Which of 16 crystals that contain aluminium has a bulk modulus of 84.3 GPa, within 7.0 GPa? To answer this, candidates are calculated one after another with PET-OMAD-S in UPET.

The formation energy of each candidate is known from earlier calculations and is listed in the table below.

| candidate | formation energy (eV/atom) |
|---|---|
| TiTaAl6 (C2/m) | -0.365 |
| AlGa3In4N8 (Pm) | -0.376 |
| Al2GaAsP2 (I-4m2) | -0.459 |
| AlGaIn2Sb4 (Pmm2) | -0.087 |
| YScAlN3 (Cc) | -1.635 |
| ZrTa3Al2C2 (P3m1) | -0.622 |
| Sc5AlN6 (R32) | -1.827 |
| AlInS3 (P6_3/mmc) | -0.766 |
| Al6CuRu2 (C2/m) | -0.449 |
| AlInB2N4 (R3m) | -0.486 |
| TiAlN2 (P4/mmm) | -1.523 |
| Al2CS (P3m1) | -0.447 |
| Al3As2P (Imm2) | -0.475 |
| Sc2Al3Ga (R-3m) | -0.519 |
| Sr3Al6InCd2Sb3 (P31m) | -0.167 |
| Ga3AlN4 (P3m1) | -0.828 |

The choice was guided by earlier results for crystals that contain aluminium, among which those with a higher formation energy mostly have a lower bulk modulus.

We start with Sr3Al6InCd2Sb3, which gives a bulk modulus of 41.2 GPa.

The value lies below the target. The next candidate, Sc2Al3Ga, has a lower formation energy of -0.519 eV/atom and gives 82.7 GPa.

This crystal is therefore the one the search was looking for.